Finding a crystal with the right effective hole mass among crystals of three elements

Here we search 10 crystals of three elements for one with an effective hole mass of 1.72 mₑ, with a tolerance of 0.05 mₑ. Each step is an RPBE calculation in GPAW for a single candidate. The geometry of each crystal comes from an earlier relaxation with PBEsol, a separate method.

Before we start, it helps to look at the band gap of each candidate, which is known from earlier calculations.

```
candidate         band gap (eV)
Au3AsS3 (R3c)              1.56
YAlN2 (C2)                 2.02
SiGeO4 (P-42_1m)           3.07
HfGeO4 (P-42_1m)           2.68
FeSeS (P2/m)               0.50
LuGa3O6 (Cm)               2.44
TiPb3O6 (P4/mmm)           0.38
CrIn2O6 (P-31m)            0.52
ZnSnP2 (I-42d)             1.02
GeSnO4 (P-42_1m)           1.11
```

For crystals of three elements, earlier results suggest that a larger band gap usually goes with a larger effective hole mass. This helps us decide which candidate to try.

1. To begin, we take Au3AsS3, which gives 0.92 mₑ.
2. We are below the target, so we go to HfGeO4, whose band gap of 2.68 eV is larger. This gives 1.97 mₑ.
3. If the band gap and the result were linked by a straight line, the target would sit at about 2.41 eV. We choose LuGa3O6, whose band gap of 2.44 eV is closest, and get 1.07 mₑ.

The search is now finished, and it has not found the crystal we were after. From the rule behind the search and the values computed so far, the band gap should fall between 2.44 eV and 2.68 eV. Checking the remaining candidates shows that none of them is in this range. The nearest result came from HfGeO4, at 1.97 mₑ.